Among 10 crystals of space group R3m, we looked for a crystal whose minimum direct gap came to 2.21 eV, to within 0.10 eV, running HSE06 in VASP for one candidate at a time. We did not relax the structures in these runs. That had been done beforehand with PBEsol.

This was the mean atomic mass we already knew for each candidate:

```json
[
  {"candidate": "AlIn3P4", "mean atomic mass (u)": 61.92},
  {"candidate": "CdHgS2", "mean atomic mass (u)": 94.28},
  {"candidate": "Ge2SnN4", "mean atomic mass (u)": 45.71},
  {"candidate": "ZnAlInO4", "mean atomic mass (u)": 38.74},
  {"candidate": "SrZrO3", "mean atomic mass (u)": 45.37},
  {"candidate": "MgGeSeS", "mean atomic mass (u)": 51.99},
  {"candidate": "Ge2TeSe", "mean atomic mass (u)": 87.96},
  {"candidate": "ZnPbTeSe", "mean atomic mass (u)": 119.79},
  {"candidate": "Mg3Hg2SeS4", "mean atomic mass (u)": 68.13},
  {"candidate": "Ge2TeS", "mean atomic mass (u)": 76.23}
]
```

Among crystals of space group R3m, earlier results showed a higher mean atomic mass mostly going with a smaller minimum direct gap, and that guided which candidate we picked.

The search began with Ge2TeSe, at 0.67 eV. The value was too low. Next came AlIn3P4, a crystal with a lower mean atomic mass (61.92 u), and it gave 1.92 eV. The linear estimate from the last two results gave a mean atomic mass of about 55.88 u for the target. Nearest among the rest was MgGeSeS, at 51.99 u, with a result of 1.71 eV. MgGeSeS broke the rule of thumb and moved away from the target, so more than mean atomic mass was at play. The search went on. To bring the value up, the next pick had a lower mean atomic mass. It was SrZrO3, whose mean atomic mass was 45.37 u, and the result was 5.52 eV. Going by a straight line through the two latest results, we wanted a mean atomic mass near 51.12 u. That pointed to Ge2SnN4, with 45.71 u, which gave 2.28 eV. This was the crystal we wanted, so we stopped there.